## A search among crystals of two elements for a given longitudinal speed of sound

We searched among 11 crystals of two elements for one with a longitudinal speed of sound of 6.410 km/s, within 0.100 km/s, calculating the longitudinal speed of sound with r2SCAN in VASP for one candidate at a time.

Values of the volume per atom for all candidates are available from earlier calculations and are listed below.

| candidate | structure | volume per atom (Å³) |
|---|---|---|
| Si7C | Amm2 | 17.421 |
| CuAg3 | Cu3Au type | 15.941 |
| PdPt3 | Cu3Au type | 15.199 |
| Cu2Ge | antifluorite | 14.831 |
| MnFe | P4/mmm | 10.169 |
| TaNb | CsCl type | 18.023 |
| PtW | Pmma | 15.307 |
| Co4N | Pm-3m | 10.197 |
| HfO2 | fluorite | 10.617 |
| AuSn | R-3m | 22.808 |
| MnF2 | P4_2/mnm | 12.979 |

The choice of candidates was guided by earlier results for crystals of two elements, in which a larger volume per atom mostly goes together with a lower longitudinal speed of sound. We began with PtW, for which the calculation yields 5.097 km/s. This is below the target, so we turned to a crystal with a smaller volume per atom, namely MnF2 (12.979 Å³), which gives 5.938 km/s. A straight line through the last two results puts the target at a volume per atom of about 11.672 Å³. Of those left, HfO2 comes nearest (10.617 Å³), and it gives 6.374 km/s. This candidate is accordingly the crystal in question, which brought the search to an end.